This section records a search for the share of As replaced by P that brings the lattice parameter c of Al2SbAs (P3m1) to 6.9207 Å, with a tolerance of 0.0060 Å. All runs use SevenNet-0+D3(BJ) in SevenNet. Calculations are available only at the following settings: 0, 33.3, 66.7 and 100 %.

Starting at 100 %, the result is 6.8050 Å. The search proceeds to 33.3 % and obtains 6.8849 Å. This follows from the first run, made at the edge of the range, having returned too low a value, which left only one side to explore. A linear estimate based on the last two runs gives about 3 %. Taking the nearest available setting, 0 %, the result is 6.9172 Å. That is close enough to 6.9207 Å, and no further runs are made. In total three runs were needed.